Looking for the right volume per atom among crystals that contain nitrogen

The task is to find, among 11 crystals that contain nitrogen, a crystal whose volume per atom is 24.31 Å³ within 0.60 Å³. We use TPSS in VASP and calculate one candidate after the other.

We already know the mean atomic mass of all candidates. They are listed below.

| candidate | mean atomic mass (u) |
|---|---|
| Ba2CaN2 (I4/mmm) | 68.55 |
| AlN (wurtzite) | 20.49 |
| AlGaIn2N4 (Pm) | 47.80 |
| HfMoN2 (P-3m1) | 75.61 |
| ZrTiN2 (P-6m2) | 41.78 |
| ZrNb2WN4 (P3m1) | 64.61 |
| In4Sb3N (P-43m) | 104.82 |
| ZnSiN2 (R-3m) | 30.37 |
| AlGa5N6 (R3) | 38.30 |
| Al2In3BN6 (P31m) | 41.11 |
| In2SbN (P-4m2) | 91.35 |

Among crystals that contain nitrogen, earlier results show the volume per atom mostly rising with the mean atomic mass: a higher mean atomic mass usually means a larger volume per atom. This guides the search.

Starting with AlGa5N6, we get a volume per atom of 11.43 Å³.

Since we are below the target, we move to a higher mean atomic mass and try In2SbN, with a mean atomic mass of 91.35 u. This gives 24.37 Å³.

This is within the tolerance, so this crystal is the one we were looking for.